Among 13 crystals that contain bromine, one with a volume per atom of 31.3 Å³, within 1.0 Å³, was searched for by calculating candidates one by one with PBE in VASP. The table below lists the known mean atomic mass of each candidate.

| candidate | mean atomic mass (u) |
|---|---|
| Ag4BrCl3 (Pm-3m) | 77.2 |
| Na6IBrO2 (P4/mmm) | 37.7 |
| Cs2TlBiBr6 (Fm-3m) | 115.9 |
| Na2SbH2Br (Pm) | 41.6 |
| Cu2IBr (Pmc2_1) | 83.5 |
| TiBrCl (P4/nmm) | 54.4 |
| Ta4BrN (P4mm) | 136.3 |
| Hg2BiBr (R3m) | 172.5 |
| SrBiBrO2 (Cmcm) | 81.7 |
| Zn2BrN (Pnma) | 56.2 |
| Cs2SnI3Br2Cl (Fmm2) | 106.7 |
| CaHBr (P6_3/mmc) | 40.3 |
| In2HgAs2Br2 (C2) | 105.7 |

For crystals that contain bromine, earlier results indicate that the volume per atom is mostly larger where the mean atomic mass is higher. This served as a guide in the search.

The first candidate, Cs2TlBiBr6, gives a volume per atom of 44.2 Å³.

Being too high, the value calls for a lower mean atomic mass. For Zn2BrN, with 56.2 u, the result is 18.8 Å³.

Following the linear estimate of about 85.6 u for the mean atomic mass, the next candidate was Cu2IBr (83.5 u), which yields 25.8 Å³.

Assuming a linear relation between the last two points, the target corresponds to a mean atomic mass of roughly 104.9 u. Among the candidates left, In2HgAs2Br2 is closest at 105.7 u, and it yields 35.3 Å³.

With the results in hand and the search rule applied, the wanted crystal is expected to have a mean atomic mass between 83.5 u and 105.7 u. Among the candidates not yet tried, none lies in that range, and the search therefore ends here. The closest value was found for In2HgAs2Br2, namely 35.3 Å³.